Calculations with PBE in VASP 6.6.1 tell us at which biaxial strain in its plane the mean nearest-neighbour distance of Si2AsP (single layer) equals 2.320 Å within 0.002 Å. Only the settings -2, -1, 0, +1 and +2 % are available for a run, and the search stays within them.

The search begins at 0 %, which gives 2.313 Å. The current result is too low. Since stretching a crystal usually moves its atoms apart, the next run moves to +1 %, which gives 2.321 Å. The search ends here, since the result matches 2.320 Å within the tolerance. An interpolation between the runs places exactly 2.320 Å at about +0.87 %.